At which biaxial strain in the (0001) plane does the density of BP (wurtzite) come to 2.866 g/cm³, within 0.010 g/cm³? This question is answered here with PBE calculations in VASP. Only the settings -2, -1, 0, +1 and +2 % were available for the runs.

Starting at 0 %, the calculation returns 2.954 g/cm³. It is known that stretching a crystal usually lowers its density. As the current value was too high, this pointed towards +1 %, and that run returned 2.898 g/cm³. According to a straight line through the last two points, the target lies at about +1.6 %. The nearest setting that can be used is +2 %, which gives 2.844 g/cm³. Neither +1 % nor +2 % meets the tolerance, although the target of 2.866 g/cm³ lies between their results and the two settings are neighbours. The closest result is 2.844 g/cm³, from +2 %. Drawing a straight line between both results gives about +1.6 % for the target.

Every run described in this section appears in the table below, ordered from first to last.

| strain (%) | density (g/cm³) |
|---|---|
| 0 | 2.954 |
| 1 | 2.898 |
| 2 | 2.844 |